The minimum direct gap of crystals that contain germanium: a targeted search

Calculations with r2SCAN in VASP are used to identify which of 9 crystals that contain germanium has a minimum direct gap of 3.445 eV, within 0.200 eV. The candidates are treated one at a time. The crystal structures used here had previously been relaxed with PBE. The mean atomic mass of each candidate is already known and is listed below.

| candidate | mean atomic mass (u) |
|---|---|
| ScAuGe (half-Heusler) | 104.9 |
| Zr3SiGe2O12 (P2) | 35.5 |
| La2GePbO6 (I4/m) | 65.4 |
| Si3GeO8 (C2/m) | 23.7 |
| Si2Ge3Sn (I-4m2) | 65.5 |
| LiGeBO4 (I-4) | 22.1 |
| Sr6SiGeO2 (Pmma) | 65.8 |
| GeSnTeS (R3m) | 87.8 |
| ZrSiGeO6 (P2) | 32.0 |

For crystals that contain germanium, earlier results indicate that the minimum direct gap is mostly smaller where the mean atomic mass is higher. The choice of the next candidate follows this.

The search begins with Zr3SiGe2O12, which gives 5.087 eV. With the value too high, Si2Ge3Sn is chosen next for its higher mean atomic mass of 65.5 u. Its result is 0.413 eV. The result lies below the target. Moving to a lower mean atomic mass, the next candidate is La2GePbO6, at 65.4 u, and it gives 2.407 eV. After three runs, no crystal satisfying the criterion has been found. The results obtained and the rule that directed the search indicate a mean atomic mass in the range from 35.5 u to 65.4 u for the wanted crystal. No candidate that has not yet been tried lies in this range. The nearest value recorded is 2.407 eV, for La2GePbO6.